We wanted to find the pressure at which the change in volume per atom of H2SeC6S2I2 (P-1) came to -8.608 %, within 0.600 %, and answered this with rVV10 calculations in the unnamed code. The available settings were 2, 4, 6 and 8 GPa, and no calculations were made between or beyond them.

We began at 6 GPa and obtained -16.661 %. As the first value was too low and its trend unknown, a second run was made at 2 GPa, which gave -8.212 %. With the result inside the tolerance around the target of -8.608 %, the search finished after two runs. By interpolation, the setting for exactly -8.608 % was about 2.19 GPa.